At which strain along [0001] under uniaxial stress does the transverse strain of CoNi4Si10 (R-3m) come to 0.171 %, within 0.040 %? We answer this with calculations using PBE in VASP. Only the settings -1.5, -0.75, +0.75 and +1.5 % were available for the calculations.

The first run, at −1.5 %, gives 0.373 %.
The value so far is too high. Since a crystal that is stretched in one direction usually shrinks across it, the next setting should lie on the side that corrects this, so we try +0.75 %, which gives −0.182 %.
A linear estimate from the last two runs puts the target near −0.68 %, so we run at −0.75 %, the closest setting available, and get 0.187 %.
That is close enough to the target of 0.171 %, and the search stops after three runs.